### Looking through crystals of space group Pmn2_1 for the right density

Among 9 crystals of space group Pmn2_1, we looked for a crystal whose density came to 3.09 g/cm³, to within 0.05 g/cm³, running r2SCAN+D3(BJ)-ATM in the unnamed code for one candidate at a time.

What we knew going in was the mean atomic mass of each candidate, shown below.

```
candidate	mean atomic mass (u)
In2SeS	85.17
Al2AsP	39.96
Zr2SO3	43.75
In2AsP	83.88
ZnAg2SnS4	66.01
Ga2AsP	61.34
GaInSb2	107.02
Ag3AsS4	65.85
WSe2	113.93
```

The choice was guided by earlier results for crystals of space group Pmn2_1, where those with a higher mean atomic mass mostly also had a higher density.

1. The search began with Zr2SO3, at 6.07 g/cm³.
2. The value was too high. Next came Al2AsP, a crystal with a lower mean atomic mass (39.96 u), and it gave 3.09 g/cm³.

This was the crystal we wanted, so we stopped there.